So for YZnGaO4 (R3m), we're looking for the biaxial strain in the (10-10) plane where the volume per atom comes out at 12.65 Å³, within 0.02 Å³. The runs are SevenNet-0, done in SevenNet. Runs are possible at -1.6, -0.8, 0, +0.8 and +1.6 %. That's the full list.

At 0 %, the result is 12.77 Å³. That's our starting point. The last value was too high. We know stretching a crystal usually gives it more volume. That tells us the side to search. -0.8 % is next, and it gives 12.68 Å³. The value moved toward the target but stopped short. So we try -1.6 %, further along. It gives 12.59 Å³. We cannot meet the target of 12.65 Å³ with any setting. The two neighbours -1.6 % and -0.8 % bracket it. Each one misses. The closer one is -0.8 %, at 12.68 Å³. Straight-line interpolation gives about -1.07 %.